At which biaxial strain in the (001) plane does the density of CdHgTeSe (Pmm2) reach 6.561 g/cm³, within 0.010 g/cm³? We answer this with PET-OMat-S calculations in UPET. We can run calculations only at -3, -2, -1 and 0 %.

Starting at 0 %, the calculation gives 6.447 g/cm³. Because stretching a crystal usually lowers its density, a result that is too low points to −1 % as the next setting. That run gives 6.491 g/cm³. From a linear estimate on the last two points, the target lies at about −2.6 %. The run at the nearest setting, −3 %, gives 6.588 g/cm³. A straight line through the last two runs reaches the target at about −2.4 %. The nearest available setting is −2 %, which gives 6.538 g/cm³. The target of 6.561 g/cm³ lies between the results for −3 % and −2 %, which are neighbouring settings, but neither result falls within the tolerance. The closest is −2 %, with 6.538 g/cm³. A straight line between the two results reaches the target at about −2.5 %.